The search covers 11 point defects in crystals that contain nitrogen, looking for a change in volume per atom of 13.4 % with a tolerance of 0.2 %. Each candidate is calculated separately with PET-MAD-S 1.6 in UPET 0.3.1.

Earlier calculations give the distance to the site's neighbours of each candidate, listed in the table below.

| candidate | crystal structure | defect | mean distance to neighbours (Å) |
|---|---|---|---|
| Al2Ga4PN5 | P3m1 | Sn-doped, cell of 48 atoms | 2.070 |
| TaMoN2 | P6_3/mmc | O-doped, cell of 32 atoms | 2.285 |
| ScInN2 | R-3m | Hf-doped, cell of 28 atoms | 2.220 |
| Nb5MoN6 | P-6m2 | 20% Bi | 2.818 |
| Ta2W2CN3 | Cmm2 | Hf-doped, cell of 32 atoms | 2.257 |
| Zr2TiN3 | P-3m1 | 25% Hf | 2.236 |
| Ti2AlN | P6_3/mmc | Bi-doped, cell of 32 atoms | 2.728 |
| Y2Sc2InN5 | R3m | 12.5% Ti | 2.212 |
| Ga6AsP2N3 | P3m1 | 16.7% Mg | 2.472 |
| Zr2Hf2TiN5 | R-3m | 25% Ta | 2.212 |
| Ta2NbN3 | P3 | 8.33% Sb | 2.323 |

Earlier results for point defects in crystals that contain nitrogen show that those with a larger distance to the site's neighbours mostly have a larger change in volume per atom, and this guides the choice of candidates. Sn-doped Al2Ga4PN5 comes first and gives 1.7 %. The value is too low, which points to a larger distance to the site's neighbours. The next candidate, Bi-doped Ti2AlN at 2.728 Å, gives 4.0 %. With the result below the target, the search moves to a larger distance to the site's neighbours and takes Nb5MoN6 with 20% Bi (2.818 Å), which gives 13.5 %. With this result the crystal sought is found, and no further candidates are examined.